Using PET-OMat-S in UPET, I search for the biaxial strain in the (0001) plane that gives Al3Ga2As2P3 (R3m) an in-plane stress of 1.3 GPa, with a tolerance of 0.2 GPa. Calculations can be run at -1.5, -0.75, +0.75 and +1.5 %, but not at values in between or beyond these.

Starting at +1.5 %, I get 2.4 GPa.

So far the result has been too high. More stretching needs more tensile stress, which is why I chose +0.75 % for the next run. The result was 1.2 GPa. The search is complete after two runs, as the result falls within the tolerance.